Using PBEsol in GPAW, we search 9 films that contain barium for one with an ionisation energy of 6.9 eV, allowing a deviation of 0.1 eV. Candidates are calculated one at a time. For each candidate we already have the band gap from previous calculations:

\begin{tabular}{lrrr}
\hline
candidate & crystal structure & film & band gap (eV) \\
\hline
BaCa2F6(10-10) & P-3m1 & 10.5 Å & 5.7 \\
BaP2C(10-10) & R-3m & 4.5 Å & 1.2 \\
BaAg2SnSe4(010) & I222 & 11.1 Å & 0.9 \\
BaTiS4(110) & C2/c & 12.7 Å & 1.3 \\
BaGa2As2(010) & P2\_1/c & 4.9 Å & 0.6 \\
BaTa2O6(100) & Pbam & 9.1 Å & 2.7 \\
Ba2CdAs2(100) & Cmc2\_1 & 4.6 Å & 1.0 \\
BaZnAsF(100) & P4/nmm & 6.3 Å & 0.6 \\
BaIF(100) & P4/nmm & 6.9 Å & 3.3 \\
\hline
\end{tabular}

The choice of candidate is guided by earlier results for films that contain barium, in which a larger band gap mostly came with a higher ionisation energy.

1. The search starts with BaZnAsF(100), which gives 3.5 eV.
2. The value lies below the target. We therefore choose a crystal with a larger band gap, namely BaIF(100) (3.3 eV), which gives 4.8 eV.
3. Too low. The next choice is BaCa2F6(10-10), with a larger band gap of 5.7 eV, and it yields 6.9 eV.

The search ends with BaCa2F6(10-10), whose value of 6.9 eV meets the target.